The aim here is to find the biaxial strain in the (0001) plane at which KNbO3 (R3m) attains a maximum zone-centre phonon frequency without LO shift of 558.94 cm⁻¹, to within 1.00 cm⁻¹. The answer comes from calculations with PBEsol, run in VASP. Within this study, a crystal can be computed at -2, -1, 0, +1 and +2 % only.

Starting at -2 % gives a value of 593.37 cm⁻¹. With the extreme setting of the first run giving too high a result, every remaining candidate lay on a single side of it. Of these, 0 % was tried next, and the calculation returned 566.39 cm⁻¹.

Drawing a straight line through the last two points places the target near +0.6 %. The run is made at +1 %, the nearest possible setting, and returns 559.01 cm⁻¹. This meets the target within the tolerance, and three runs were needed in all.